## Looking through crystals that contain gallium for a target band gap

The question was which of 12 crystals that contain gallium comes to a band gap of 4.04 eV, within 0.20 eV. I calculated the band gap one candidate at a time with PBE0@PBE in GPAW. For the structures, I took the ones previously relaxed with LDA.

For every candidate the mean atomic mass was already available, as the table below shows.

| candidate | structure | mean atomic mass (u) |
|---|---|---|
| Lu2GaBiO6 | P-6m2 | 72 |
| Al4GaSb5 | Imm2 | 79 |
| AlGa2P3 | Imm2 | 43 |
| Ga2AsP | R3m | 61 |
| AlGaO3 | C2/m | 29 |
| InGaZnO4 | R3m | 45 |
| ZnAlGaO4 | R3m | 32 |
| Al5GaN6 | P31m | 24 |
| Zn2Al3GaO8 | Cm | 29 |
| GaN | rock salt | 42 |
| GaIn2P3 | Cm | 65 |
| GaSb | zinc blende | 96 |

The choice was guided by earlier results for crystals that contain gallium, where those with a higher mean atomic mass mostly have a smaller band gap.

The first candidate was AlGaO3, with a band gap of 6.03 eV. Being too high, the result pointed to a crystal with a higher mean atomic mass. That was Ga2AsP, at 61 u, with a result of 2.68 eV. From a straight line through the last two results I estimated a mean atomic mass of about 48 u, and InGaZnO4, at 45 u, was the closest one still untried. Its result was 3.97 eV. That makes this crystal the one being looked for, and the search stops here.